Calculations with PBE, performed in VASP 6.6.1, were used to establish at which share of Te replaced by Se the lattice parameter a of Cs2Te3 (Cmc2_1) came to 8.533 Å within a tolerance of 0.030 Å. Only the settings 0, 16.7, 66.7, 83.3 and 100 % were accessible to the calculations.

At 0 %, the initial calculation yielded 8.638 Å.

Because the opening run sat at an extreme of the range and its result exceeded the target, the search continued from the one side left open. Setting 16.7 % was tried next and yielded 8.546 Å. This met the target of 8.533 Å within the tolerance, and no further runs were made.